# Strain normal to the plane of Ba2ZnHgO4 (P4/mmm) as a function of biaxial strain in the (001) plane

Target: a strain normal to the plane of 0.97 % for Ba2ZnHgO4 (P4/mmm), within 0.10 %. Variable: biaxial strain in the (001) plane. Method: PBE+D3 in SIESTA. The set of possible settings is fixed. It consists of -2, -1, +1 and +2 %.

At -1 %, the first run gives 0.32 %. Because a crystal that is stretched in a plane usually gets thinner across it and the current value is too low, the next setting to try is -2 %. This yields 0.95 %. That meets the tolerance, and the search stops after two runs.